Calculations with VASP 6.6.1 at the PBEsol level are used to find the strain along [111] under uniaxial stress at which K2O (antifluorite) has a transverse strain of 0.595 % ± 0.060 %. Calculations are available only at -1.6, -0.8, +0.8 and +1.6 %.

Run 1: +0.8 %, result -0.294 %.
The current value is too low. Since a crystal that is stretched in one direction usually shrinks across it, the next setting is -1.6 %, which gives 0.598 %.
The result matches 0.595 % within the tolerance. The search ends after two runs.
Interpolation between runs places exactly 0.595 % at about -1.592 %.